Using Quantum ESPRESSO 7.5 with PBEsol, we search for the biaxial strain in the (100) plane that brings the density of SnO2 (rutile) to 6.88 g/cm³ within 0.01 g/cm³. The accessible settings are restricted to -2.25, -1.5, -0.75 and 0 %.

The run at -2.25 % returns 6.96 g/cm³. Because stretching a crystal usually lowers its density, a value that is too high points to -0.75 %. It gives 6.88 g/cm³. The result lies within tolerance, so the search stops after two runs.